In this example we search 12 films with (11-20) faces for an ionisation energy of 5.97 eV, allowing 0.07 eV, and we calculate the ionisation energy of one candidate at a time with AM05 in SIESTA. Before these calculations were made, the crystal structures had been relaxed with a different method, PBE. From earlier calculations we already know the band gap of each candidate, as listed in the following table.

```json
[
  {"candidate": "Al2BiAs(11-20)", "crystal structure": "P3m1", "film": "10.7 Å", "band gap (eV)": 0.796},
  {"candidate": "Mg4CdSe5(11-20)", "crystal structure": "R3m", "film": "8.5 Å", "band gap (eV)": 2.422},
  {"candidate": "Ga2BiP(11-20)", "crystal structure": "R3m", "film": "4.2 Å", "band gap (eV)": 1.389},
  {"candidate": "CdZnS2(11-20)", "crystal structure": "P3m1", "film": "8.0 Å", "band gap (eV)": 2.330},
  {"candidate": "AlH3(11-20)", "crystal structure": "R-3c", "film": "6.7 Å", "band gap (eV)": 2.023},
  {"candidate": "ZnCd2Te3(11-20)", "crystal structure": "P3m1", "film": "4.6 Å", "band gap (eV)": 2.312},
  {"candidate": "Cd4SeS3(11-20)", "crystal structure": "P3m1", "film": "10.6 Å", "band gap (eV)": 1.733},
  {"candidate": "Al3AsP2(11-20)", "crystal structure": "P3m1", "film": "3.9 Å", "band gap (eV)": 2.172},
  {"candidate": "Al4SbAs2P(11-20)", "crystal structure": "R3m", "film": "8.2 Å", "band gap (eV)": 0.939},
  {"candidate": "Si(11-20)", "crystal structure": "R-3", "film": "11.8 Å, H-capped", "band gap (eV)": 0.585},
  {"candidate": "Ga3SbAs2(11-20)", "crystal structure": "P3m1", "film": "6.3 Å", "band gap (eV)": 0.337},
  {"candidate": "Ga3B2SbAs4(11-20)", "crystal structure": "R3m", "film": "3.9 Å", "band gap (eV)": 1.354}
]
```

Within films with (11-20) faces, earlier results show that a higher ionisation energy is mostly found together with a larger band gap, and we let this guide the choice. Our first choice is Al3AsP2(11-20), for which we obtain 5.71 eV. As the last result is too low, we pick Mg4CdSe5(11-20), whose band gap of 2.422 eV is larger, and find 5.95 eV. This crystal thus meets the target of 5.97 eV within the tolerance, and the search is complete after two runs.